We want to find the strain along [11-20] under uniaxial stress at which the band gap of AlInP2 (R3m) reaches 1.970 eV, within 0.006 eV. To answer this, we run HSE06@PBE calculations in GPAW. The crystal structures were not relaxed with the same method. That step had already been done with PBE. For this question, results are available only for 0, +0.75, +1.5 and +2.25 %.

A first run at 0 % gives a value of 2.090 eV. Too high at the first, end-of-range setting. That leaves settings on one side only. The next, +0.75 %, gives 2.056 eV. Fitting a straight line to the last two points, we expect the target at roughly +2.65 %. The closest available choice, +2.25 %, yields 1.971 eV. The result is within the tolerance of the target value, so no further runs are needed. In total the search took three runs.